Target: a mean nearest-neighbour distance of 2.798 Å for Ca2AsCl (P3m1), with a tolerance of 0.001 Å. We vary the biaxial strain in the (0001) plane and calculate each case with PBEsol in Quantum ESPRESSO. The available runs are at -1.5, 0, +1.5 and +3 % only.

Starting from 0 %, we obtain 2.807 Å. We are too high at the moment. We know that stretching a crystal usually moves its atoms apart. That points to −1.5 %, which gives 2.799 Å. That lands within the tolerance around the target 2.798 Å, and we stop.